Adjusting strain along [001] under uniaxial stress to reach a target minimum direct gap in LaYAl2O6 (I-42m)

The aim is to find the strain along [001] under uniaxial stress at which the minimum direct gap of LaYAl2O6 (I-42m) reaches 3.528 eV, within 0.008 eV, using PBEsol calculations in GPAW 26.7.0. Runs are possible only at the following settings: -1, -0.5, 0, +0.5 and +1 %.

Starting at 0 %, the calculation gives 3.606 eV. Next comes -0.5 %, because the value is too high and one run alone does not tell which way to go. This gives 3.646 eV. The linear estimate through the last two points is about +0.97 %. At +1 %, the nearest setting available, the result is 3.522 eV. The search is complete after three runs, since the value meets the tolerance.